To see at which biaxial strain in the (0001) plane SrPtTeO6 (P312) attains a band gap of 2.195 eV, within 0.010 eV, we run a sequence of calculations with vdW-DF3-opt1 in Quantum ESPRESSO 7.5. We should keep in mind that runs can only be made at the following settings: -4.5, -3, -1.5 and 0 %.

At 0 %, the starting point, the result is 2.029 eV. The first run used a setting at one end of the available range, and its value came out too low. Only settings on one side remain, so the next run uses -3 %. It gives 2.201 eV. With this the target of 2.195 eV is reached within the tolerance, and the search ends after two runs. If we interpolate between the runs, the value of exactly 2.195 eV falls near -2.90 %.